A target volume per atom among crystals of space group Cmm2

The goal is to find, among 15 crystals of space group Cmm2, a crystal whose volume per atom is 16.255 Å³ to within 0.100 Å³. The volume per atom was computed with EAM in LAMMPS 22 Jul 2025, candidate by candidate. Here are the candidates with their known mean atomic mass:

| candidate | mean atomic mass (u) |
|---|---|
| TaAgW2 | 164.1 |
| TaW2Mo3 | 139.4 |
| Ni3Pd5 | 88.5 |
| WMo | 139.9 |
| Ta2W3Mo | 168.2 |
| FeCo7 | 58.5 |
| Ta5W3 | 182.0 |
| Al5Cu4Ag3 | 59.4 |
| W3Mo5 | 128.9 |
| TiTaW2 | 149.1 |
| TaW | 182.4 |
| Ni3Pt5 | 143.9 |
| Pd5Pt3 | 139.7 |
| TiTa3Mo4 | 121.8 |
| TaW2Mo | 161.1 |

The earlier results for crystals of space group Cmm2 point to a trend: a higher mean atomic mass mostly goes along with a larger volume per atom. That's what guides the choice here.

Starting with Ta2W3Mo, the calculated volume per atom is 16.455 Å³.

That's too high, so next is a crystal with a lower mean atomic mass: TaAgW2, at 164.1 u. It gives 17.020 Å³.

TaAgW2 went in the opposite direction to what the mean atomic mass suggested, so the mean atomic mass is only a rough guide. Since the result is above the target, I picked a crystal with a lower mean atomic mass, Ni3Pt5 with 143.9 u, and got 13.303 Å³.

A straight-line fit to the last two points suggests a mean atomic mass of about 159.9 u. That makes TaW2Mo (161.1 u) the best remaining pick, and it comes out at 16.255 Å³.

This crystal fits 16.255 Å³, which means the search is over after four runs.